ZrHf3O8 (P-42m): solving for the biaxial strain in the (001) plane at a wanted minimum direct gap

Target: minimum direct gap of ZrHf3O8 (P-42m) equal to 5.14 eV within 0.01 eV, varying biaxial strain in the (001) plane. Method r2SCAN+SOC, code unnamed. The structures had been relaxed with r2SCAN beforehand. Only -2.25, -1.5, -0.75 and 0 % can be run, and nothing in between.

Starting at 0 % gives 5.08 eV. Result of the first run is too low, and it was taken at the outermost setting. The search therefore continues on the only side left, with -0.75 %, giving 5.14 eV. This meets the target within the tolerance. Total: two runs.